The task is to find a crystal with a band gap of 2.4 eV among 10 crystals that contain cadmium. A result within 0.1 eV counts. We run revPBE in SIESTA, one candidate at a time. Keep in mind where the structures come from. They were relaxed earlier with PBEsol.

The mean atomic mass needs no new calculation. Here are the known values for all candidates.

| candidate | mean atomic mass (u) |
|---|---|
| NaScCdHg (P4mm) | 95.24 |
| CdHgTeS (R3m) | 118.16 |
| SrGa2CdPd (P4/nmm) | 89.18 |
| CdPbS2O6 (Pm) | 47.97 |
| AlInCd3O6 (R3m) | 52.28 |
| CdTiO3 (R-3) | 41.65 |
| Mg8ZnCdO10 (C2/m) | 26.61 |
| MnCdTe2 (P-3m1) | 105.64 |
| Zn2Cd2Te2SeS (P3m1) | 90.23 |
| Cd3TeSeS (P3m1) | 95.98 |

Here a rule from crystals that contain cadmium helps. As the mean atomic mass goes up, the band gap mostly goes down in these crystals. We choose accordingly.

1. We start with NaScCdHg. The result is 0.0 eV.
2. Since the value is too low, a crystal with a lower mean atomic mass is chosen next. This is CdTiO3, with 41.65 u, and it gives 3.1 eV.
3. Fit a straight line to the last two points. The target falls at a mean atomic mass of roughly 53.75 u. We pick AlInCd3O6 (52.28 u), the nearest one left. We get 0.2 eV.
4. Draw a straight line through the last two results. It puts the target at a mean atomic mass of about 44.22 u. Of the candidates left, CdPbS2O6 comes nearest, at 47.97 u. It gives 2.7 eV.

The search is over, and it found no match. Keep in mind what the rule told us. The wanted mean atomic mass lies between 47.97 u and 52.28 u. Every untried candidate falls outside this range. For reference, CdPbS2O6 gave the closest result, 2.7 eV.